### Finding the right share of Ge replaced by Si for a chosen density in GeSn (R3m)

The question here is which share of Ge replaced by Si brings the density of GeSn (R3m) to 5.218 g/cm³, within 0.040 g/cm³. We answer it with PET-OMat-S calculations in UPET. Runs are possible at 0, 40, 60, 80 and 100 %, and at no other settings.

To begin with, a run at 80 % gives 4.577 g/cm³. That lies below the target. To see which way to go, a second run is made at 60 %, and it gives 4.748 g/cm³. On a straight line through the last two points, the target sits at about 5 %. The closest setting available is 0 %, with a result of 5.241 g/cm³. That is close enough, and the search ends.